Here we search for one setting. What strain along [010] under uniaxial stress brings the transverse strain of Ta2O5 (C2/m) to 1.8 %? We accept any result within 0.2 %. The runs use UPET with PET-MAD-S 1.6. The available settings are -1.6, -0.8, +0.8 and +1.6 %. No values in between can be computed here.

We begin with a run at −0.8 %. It returns 0.9 %. So far the value is too low. Since a crystal that is stretched in one direction usually shrinks across it, the search moves to −1.6 %. That run gives 1.8 %. That meets the tolerance. No further runs are needed.